Which of 10 crystals that contain sulfur had an effective hole mass of 0.495 mₑ, within 0.010 mₑ? To find out, we calculated the effective hole mass of one candidate at a time, using revPBE in FLEUR MaX-R8.1. All structures had been relaxed with PBEsol before we ran the calculations described here.

For each candidate, the band gap was available from earlier calculations, and we gathered these values into the table below.

| candidate | band gap (eV) |
|---|---|
| Ag4SO (P-43m) | 0.90 |
| Cu4SO (P-43m) | 1.17 |
| Au4SO (P-43m) | 1.17 |
| Li4SeS (R-3m) | 3.09 |
| Ca4TeS3 (Pm-3m) | 2.07 |
| BeCdSeS (P3m1) | 1.21 |
| MgHgS2 (P-4m2) | 1.29 |
| Zn2TeS (P3m1) | 0.43 |
| CaS (rock salt) | 2.39 |
| TaCu3S4 (P-43m) | 1.96 |

Our choice was guided by earlier results for crystals that contain sulfur. In those, a larger band gap had mostly come with a larger effective hole mass.

1. Our first calculation was for Li4SeS, which gave 0.649 mₑ.
2. The last value was too high, so we looked for a smaller band gap. With 2.39 eV, CaS fit, and it gave 0.501 mₑ.

Its result fell within the tolerance of the target, and we ended the search after two runs.